### Selecting from crystals of space group P4/mmm that contain palladium a crystal with a chosen Grüneisen parameter

Which of 9 crystals of space group P4/mmm that contain palladium reaches a Grüneisen parameter of 2.1, within 0.1, is settled by calculation. With PBEsol in VASP 6.6.1, the candidates are treated one at a time. We begin from the formation energy of the candidates, available from earlier calculations and listed below.

\begin{tabular}{lr}
\hline
candidate & formation energy (eV/atom) \\
\hline
PdRh & 0.107 \\
TaPd & -0.319 \\
K2PdBr4 & -1.286 \\
K2PdCl4 & -1.419 \\
Hg2Pd & -0.176 \\
VPd & -0.220 \\
PdPt & -0.033 \\
PdIr & 0.172 \\
PdRu & 0.263 \\
\hline
\end{tabular}

The choice is guided by what earlier results show for crystals of space group P4/mmm that contain palladium: a higher formation energy usually comes with a larger Grüneisen parameter.

The first candidate is PdRu, whose Grüneisen parameter comes out as 2.7. Too high. Following the rule of thumb, we choose TaPd, whose formation energy of −0.319 eV/atom is lower, and find 2.2. With this, the crystal that matches the target of 2.1 has been found.